A worked example: screening crystals that contain gallium by mean nearest-neighbour distance

Among 8 crystals that contain gallium, we look for one whose mean nearest-neighbour distance comes to 2.51 Å, allowing 0.02 Å either way. We calculate the mean nearest-neighbour distance with PET-OMat-S in UPET, one crystal at a time.

To guide the search, we can use the mean atomic mass, which is known for all candidates. Here it is:

| candidate | structure | mean atomic mass (u) |
|---|---|---|
| La3Mg3Ga2Tl | P-6 | 92.6 |
| Mn2GaInNi4 | R-3m | 66.1 |
| AlGaIn3N5 | R3m | 51.1 |
| Ga2AsN | R3m | 57.1 |
| CsRbGa2S4 | C2 | 60.8 |
| GaIn2P3 | Cmc2_1 | 65.4 |
| Ga5BSb5As | Pmm2 | 86.9 |
| AlGaSbN | Pmc2_1 | 58.1 |

Among crystals that contain gallium, a higher mean atomic mass mostly goes together with a larger mean nearest-neighbour distance, as earlier results show. This gives us a useful hint for choosing the next candidate. First we take Ga2AsN, for which the mean nearest-neighbour distance is 2.14 Å. Since the value is too low, a crystal with a higher mean atomic mass is chosen next. This is Mn2GaInNi4, with 66.1 u, and it gives 2.48 Å. Too low, so next comes Ga5BSb5As with a higher mean atomic mass of 86.9 u, giving 2.57 Å. The search has now run its course without finding the crystal it was looking for. Based on the results and the rule we followed, the mean atomic mass of that crystal should lie between 66.1 u and 86.9 u. The remaining candidates all lie outside this range. For reference, the closest result was that of Mn2GaInNi4, at 2.48 Å.